The density of crystals that contain antimony and the choice of a crystal

A density of 4.4 g/cm³, within 0.2 g/cm³, is sought among 10 crystals that contain antimony, calculating the candidates one by one with PBEsol in the unnamed plane-wave code.

The mean atomic mass of each candidate is already known and is listed below.

| candidate | structure | mean atomic mass (u) |
|---|---|---|
| In2AuSb3 | P-3m1 | 132.0 |
| In2Ag9Sb | P2/m | 110.2 |
| Ag2Sb2Te3S3 | Cm | 93.8 |
| In5Sb2P3 | I-4m2 | 91.1 |
| ZnAlSbTe | R3m | 85.4 |
| FeSbTeC | Pmn2_1 | 79.3 |
| Ag3Ir3Sb2 | P4mm | 143.0 |
| NbSb2O6 | Pbca | 48.0 |
| Sc2NbSbO8 | Cm | 36.0 |
| Ga4GeSb2Te | I-42m | 90.3 |

Among crystals that contain antimony, a higher mean atomic mass has mostly come with a higher density in earlier results, which guides the selection.

For FeSbTeC, the first candidate, the density comes out as 7.0 g/cm³. Since the result lies above the target, the next candidate should have a lower mean atomic mass. The choice is NbSb2O6 (48.0 u), giving 5.9 g/cm³. Since the result is too high, Sc2NbSbO8 is taken next, with its lower mean atomic mass of 36.0 u. It gives 4.4 g/cm³. The crystal sought is thus found, its value meeting the target of 4.4 g/cm³ within the tolerance.